For Ti3Sn (Cu3Au type), we look for the strain along [001] under uniaxial stress at which the transverse strain comes to -0.3 %, within 0.1 %. Each run is a calculation with PBE in VASP 6.6.1. Calculations are available only at the following settings: -1.5, -0.75, +0.75 and +1.5 %.

At -1.5 %, the first calculation gives 0.7 %. The value so far is too high. Since a crystal that is stretched in one direction usually shrinks across it, the next setting should lie on the side this indicates, so we try +0.75 %. It gives -0.3 %. The result lies within the tolerance, so no further runs are needed.